Target: an in-plane stress of -2.8 GPa for Cu3HgC (Pm-3m), to within 0.6 GPa. Variable: biaxial strain in the (001) plane. Calculations: PBE, the unnamed code. Calculations are available only at -2.4, -1.2, +1.2 and +2.4 %.

The first run, at +1.2 %, gives 2.7 GPa.

The result is too high. The next setting, -1.2 %, was taken on the side indicated by the fact that more stretching needs more tensile stress. It gave -3.0 GPa.

This meets the target within the tolerance. No further runs were made.